In this example, the question is at which pressure the basal-plane Drude plasma energy of Be (hcp) reaches 6.344 eV, within 0.010 eV. To answer it, we run calculations with PBEsol in VASP 6.6.1. In this tutorial, the only settings we can run are 0, 4, 8, 12 and 16 GPa.

At 4 GPa, the first run comes out at 6.182 eV. That is too low. With only one run, we do not yet know which way to go, so a second run is made at 12 GPa. It gives 6.288 eV. Next, we draw a straight line through the last two points. It meets the target near 16.2 GPa, so we run at 16 GPa, the closest setting, and get 6.343 eV. This result is close enough to the target of 6.344 eV, and the search stops here after three runs.

Below, each run from the steps above appears once, in the same order as in the text.

| pressure (GPa) | basal-plane Drude plasma energy (eV) |
|---|---|
| 4 | 6.182 |
| 12 | 6.288 |
| 16 | 6.343 |